Which of these 11 crystals that contain nitrogen has a band gap of 4.22 eV, within 0.10 eV? The band gap is calculated for one candidate at a time with PBE+D3 in CP2K. The geometries used here had been relaxed with PBE first. The mean atomic mass of each candidate is known in advance and listed here.

\begin{tabular}{lrr}
\hline
candidate & structure & mean atomic mass (u) \\
\hline
Mg6Zn2CN & P4/mmm & 30.26 \\
AlGa5N6 & R3 & 38.30 \\
Al4Ga4AsN7 & Pm & 34.99 \\
Al6GaAs6N & Imm2 & 49.65 \\
Si3N4 & P6\_3/m & 20.04 \\
GaAl3N4 & P3m1 & 25.84 \\
AlGaAsN & Pc & 46.41 \\
Mg6Zn2PN & P4/mmm & 32.16 \\
In3AsPN & Cm & 77.39 \\
AlGaInN3 & P3m1 & 42.26 \\
ZnSiN2 & Pna2\_1 & 30.37 \\
\hline
\end{tabular}

For crystals that contain nitrogen, the mean atomic mass and the band gap have mostly moved in opposite directions in earlier results. So we pick candidates with that in mind.

First up is ZnSiN2, with a band gap of 3.20 eV. The result is too low. We move to Si3N4, whose mean atomic mass is lower at 20.04 u, and get 4.18 eV. That fits the target of 4.22 eV. The crystal is found after two runs.